The question is: what pressure brings the density of NiPtSiGe (Pm) to 10.954 g/cm³, to within 0.040 g/cm³? The calculations use PBE in VASP 6.6.1. Runs can be done at 0, 5, 10 and 15 GPa, and at no other setting.

We start at 0 GPa. The result is 10.088 g/cm³.

At this point the result is too low. It is known that pressure raises the density. Applying this, the next setting is 5 GPa, and the run gives 10.398 g/cm³.

A straight line through the last two runs reaches the target at about 14.0 GPa. The nearest available setting is 15 GPa, and it gives 10.926 g/cm³.

This is within the tolerance, so the search ends.